We determine the thickness of a film with (10-10) faces at which the mean nearest-neighbour distance of ZnS (P6_3mc) reaches 2.2642 Å, within 0.0020 Å, using PET-OMAD-S calculations in UPET 0.3.1. Calculations are available only at 6.7, 10, 13.3 and 16.7 Å.

Starting at 10 Å, we obtain 2.2525 Å. The result lies below the target. To establish the direction, a second run at 13.3 Å is needed, and it gives 2.2650 Å. This result lies within the tolerance, which ends the search after two runs.